**The biaxial strain in the (001) plane at which Hf5N5O2 (C2/m) reaches a target mean nearest-neighbour distance**

To find where the mean nearest-neighbour distance of Hf5N5O2 (C2/m) equals 2.184 Å within 0.001 Å, we vary the biaxial strain in the (001) plane and calculate each setting with PBE in VASP 6.6.1. We compute this quantity only at -1.6, -0.8, 0, +0.8 and +1.6 %.

Starting at +0.8 %, we obtain a value of 2.179 Å. Because stretching a crystal usually moves its atoms apart and the present value is too low, we choose +1.6 % as the next setting. It gives 2.184 Å. This run satisfies the tolerance and completes the search.